Screening of crystals that contain cadmium by bulk modulus

Of 12 crystals that contain cadmium, the one whose bulk modulus equals 59 GPa to within 1 GPa is to be identified. Calculations are done singly, with Stillinger-Weber using LAMMPS. For each candidate, the mean nearest-neighbour distance is available from earlier work and is summarised here.

```
candidate	structure	mean nearest-neighbour distance (Å)
Zn3CdTe3S	Pmm2	2.54
ZnCd3TeSe2S	Cm	2.52
Cd2Hg5Se7	R3m	2.63
Cd3Hg3TeS5	P3m1	2.55
ZnCdTe2	Cm	2.69
Cd5Te4Se	Imm2	2.73
ZnCd3TeS3	R3m	2.49
Cd3Hg3TeSe2S3	P31m	2.57
ZnCdSe2	Pmc2_1	2.50
ZnCdHgTe3	P3m1	2.71
Zn5CdTeSeS4	Cm	2.41
Cd2HgSeS2	Cm	2.54
```

In earlier work on crystals that contain cadmium, crystals with a larger mean nearest-neighbour distance have mostly shown a lower bulk modulus. The next candidate is chosen with this in mind. The search began with ZnCd3TeS3. Its bulk modulus came out as 62 GPa. The value lies above the target. The next calculation was for ZnCd3TeSe2S, which has a larger mean nearest-neighbour distance (2.52 Å), and the result was 57 GPa. Drawing a straight line through the previous two results pointed to a mean nearest-neighbour distance of about 2.51 Å. Among those left, ZnCdSe2 (2.50 Å) was closest. Its result was 59 GPa. This identifies the crystal in question, and no further candidates were examined.